Finding the biaxial strain in the (111) plane that gives TaFePb2O6 (Fm-3m) the wanted mean nearest-neighbour distance

The aim is to locate the biaxial strain in the (111) plane for which TaFePb2O6 (Fm-3m) has a mean nearest-neighbour distance of 2.154 Å, accurate to 0.001 Å, and VASP 6.6.1 calculations at the PBEsol level serve this purpose. Calculations are available only at -2, 0, +1 and +2 %, so the answer has to be drawn from these settings.

A calculation at +2 % provides the starting value of 2.158 Å.

The result so far was too high, and since stretching a crystal usually moves its atoms apart, the next run used +1 %, which gave 2.156 Å.

A straight line through the last two runs reaches the target at about 0.0 %, and the nearest available setting, 0 %, gives 2.153 Å.

This value is within the tolerance of the target, so no further runs were needed, and the search was complete after three runs.